The aim is a volume per atom of 11.40 Å³ (tolerance 0.01 Å³) for HfTa3C4 (Pm-3m), to be reached by varying the pressure. Calculations use PBE in VASP. Calculations are available only at 0, 2.5, 5 and 7.5 GPa.

Starting from 0 GPa, the calculation gives 11.50 Å³. 5 GPa is chosen next because the value is too high and pressure lowers the volume per atom. This run gives 11.32 Å³. A linear estimate from the last two points places the target near 2.8 GPa. We run the closest setting, 2.5 GPa, and obtain 11.41 Å³. The search is complete after three runs, since this value matches the target within the tolerance.

The table below summarizes every run in chronological order.

```
pressure (GPa)  volume per atom (Å³)
0                              11.50
5                              11.32
2.5                            11.41
```